Finding a target transverse speed of sound among crystals that contain indium

Candidates: 9 crystals that contain indium. Target: a transverse speed of sound of 3.08 km/s, within 0.06 km/s. Method SevenNet-l3i5, code SevenNet, one candidate per run.

From earlier calculations, the volume per atom values are as follows.

<table>
<tr><th>candidate</th><th>structure</th><th>volume per atom (Å³)</th></tr>
<tr><td>MgIn2GeO6</td><td>R3</td><td>11.510</td></tr>
<tr><td>GaInAsN</td><td>Pm</td><td>19.180</td></tr>
<tr><td>Al2In4As3P3</td><td>P3m1</td><td>26.042</td></tr>
<tr><td>AlGa3In2Sb3As3</td><td>P1</td><td>28.730</td></tr>
<tr><td>InBSb2</td><td>R3m</td><td>26.645</td></tr>
<tr><td>GaInAg2O4</td><td>P2/c</td><td>13.947</td></tr>
<tr><td>Y4InCu3</td><td>Im-3m</td><td>22.905</td></tr>
<tr><td>AlGaIn2Sb4</td><td>P-4m2</td><td>33.150</td></tr>
<tr><td>Na3Ga2In3N6</td><td>P-6</td><td>14.999</td></tr>
</table>

The choice follows a trend seen in earlier results for crystals that contain indium: where the volume per atom is larger, the transverse speed of sound is mostly lower.

The first candidate is Y4InCu3, with a calculated transverse speed of sound of 2.03 km/s. Since the value is below the target, a candidate with a smaller volume per atom follows: GaInAg2O4, at 13.947 Å³. Result: 2.21 km/s. To bring the value up, MgIn2GeO6 is taken next, with a smaller volume per atom of 11.510 Å³. It gives 3.44 km/s. The search ended without a match. The wanted crystal should have a volume per atom between 11.510 Å³ and 13.947 Å³. None of the untried candidates lies in this interval. Closest: MgIn2GeO6, with 3.44 km/s.